### LiZnPS4 (I-4): volume per atom controlled by pressure

For LiZnPS4 (I-4), the pressure is sought at which the volume per atom equals 18.6 Å³ within 0.1 Å³. All runs use PBEsol in VASP. Of all possible settings, only 0, 1.5, 3 and 4.5 GPa are covered by calculations.

Starting at 0 GPa yields 20.8 Å³.

Given that pressure lowers the volume per atom, and that the present result is too high, the search continues with 3 GPa. The value there is 19.2 Å³.

The last two runs, joined by a straight line, point to roughly 4.1 GPa. 4.5 GPa is the closest setting available and yields 18.6 Å³.

That result meets the target of 18.6 Å³ within the tolerance, so no further runs are needed.